We want to find the pressure at which Al6Cu2Ru (I4/mmm) has a lattice parameter a of 4.1033 Å, to within 0.0030 Å, using MACE-MPA-0 in MACE 0.3.16. Only the settings 0, 1.5, 3 and 4.5 GPa are available for runs, so the search is limited to these.

The first run, at 1.5 GPa, gives 4.0812 Å. Our current value is too low. Physics points the way here: pressure usually shortens the lattice parameters. Following that, we moved to 0 GPa and obtained 4.1034 Å. That is close enough to the target of 4.1033 Å, and no further runs are needed.